# Screening crystals of four elements for a target effective hole mass

Task: among 13 crystals of four elements, find one with an effective hole mass of 0.83 mₑ, within 0.04 mₑ. Method: PBE+rVV10L. Program: VASP. One candidate per run. The structures used here come from a relaxation with PBE. That step came first.

Table: band gap for each candidate, from earlier calculations.

```
candidate          band gap (eV)
MgAlInO4 (R3m)             2.412
Ti2GePbO6 (I4mm)           1.661
Si6GeSnC8 (Cm)             0.787
ScAlGa2N4 (R3m)            1.267
YScGa2N4 (R3m)             0.727
ZrHf2Pb3O9 (Cmm2)          2.185
Y6ScInN8 (P2/m)            0.491
NaLuSeS (I4_1md)           1.923
Sr2HfTiO6 (Amm2)           2.787
TiSnPb2O6 (P4mm)           2.074
CsTlIBr (P4/mmm)           2.741
ZrTi2Pb3O9 (Cmm2)          2.152
CsTlHBr (P4mm)             1.729
```

Guide for the search: in earlier results for crystals of four elements, the effective hole mass is mostly larger where the band gap is larger.

Y6ScInN8 is calculated first. The effective hole mass is 0.44 mₑ. The result is too low. Next is a crystal with a larger band gap: Si6GeSnC8, with 0.787 eV. It gives 0.54 mₑ. A linear estimate places the target near a band gap of 1.645 eV. The next candidate is Ti2GePbO6 (1.661 eV), the closest of those remaining, with a result of 0.86 mₑ. This crystal meets the target. The search is complete.